Runs in MACE 0.3.16 with MACE-MPA-0 are used to find the strain along [001] under uniaxial stress at which the volume per atom of Sr4Fe4O11 (Cmmm) comes to 12.642 Å³, to within 0.010 Å³. Runs are possible only at -3, -2, -1 and 0 %.

The search begins at 0 %, which gives 12.797 Å³. -1 % is tried next because the value so far is too high and stretching a crystal usually gives it more volume. The result is 12.734 Å³. A straight line through the two latest points meets the target at roughly -2.5 %. Next is -2 %, the nearest available, giving 12.673 Å³. Still short of the target, so the search continues in the same direction to -3 %, giving 12.612 Å³. The search ends without a match. -3 % and -2 % are neighbours among the available settings, and their results bracket 12.642 Å³, yet both fall outside the tolerance. The closer one is -3 %, with 12.612 Å³. Linear interpolation puts the target at about -2.5 %.